Finding the strain along [111] under uniaxial stress that gives Fe4Co3Ni (Im-3m) a chosen transverse strain

At which strain along [111] under uniaxial stress does the transverse strain of Fe4Co3Ni (Im-3m) come to 0.192 %, within 0.040 %? We determine this with PET-OMat-S in UPET 0.3.1. Calculations are possible at -2, -1, +1 and +2 % and at no intermediate or further settings.

A first calculation at -2 % gives 0.431 %.

The value so far is too high. Since a crystal that is stretched in one direction usually shrinks across it, the next run moves to -1 %, which gives 0.219 %. The result meets the target within the tolerance, and the search stops after two runs.